Which of 12 crystals of space group C222 has an effective electron mass of 0.32 mₑ within 0.03 mₑ? To answer this, candidates were calculated one after another using r2SCAN as implemented in VASP.

The minimum direct gap of each candidate, as known from earlier calculations, is listed in the table below.

```
candidate	minimum direct gap (eV)
ZrHfGe2O8	3.7
Y2Sc5GaN8	0.7
Zr2HfTiO8	3.4
ZnCd3HgTe4Se	0.7
Zr2GeO6	5.2
In6AsP5	0.9
Hf3TiO8	3.5
ZrSi2O6	5.8
Al4GaInAs6	1.7
Si2GeO6	5.4
Zr3HfS8	0.7
ZrHf2SiO8	4.5
```

The choice of the next candidate draws on earlier results for crystals of space group C222, in which a larger minimum direct gap was mostly accompanied by a larger effective electron mass. Starting with Hf3TiO8, the calculated effective electron mass is 1.03 mₑ. Since the result is too high, a candidate with a smaller minimum direct gap was selected, namely ZnCd3HgTe4Se (0.7 eV), which gives 0.07 mₑ. The last two results, connected by a straight line, point to a minimum direct gap of around 1.4 eV. Of those remaining, Al4GaInAs6 lies nearest at 1.7 eV and yields 0.12 mₑ. Since the result is too low, a candidate with a larger minimum direct gap was selected, namely Zr2HfTiO8 (3.4 eV), which gives 0.94 mₑ. Although the rule guiding the search, combined with the results of four runs, indicates that the desired crystal should have a minimum direct gap of between 1.7 eV and 3.4 eV, none of the candidates still to be tried lies in that range, and the search therefore ends here. The value closest to the target of 0.32 mₑ was 0.12 mₑ, for Al4GaInAs6.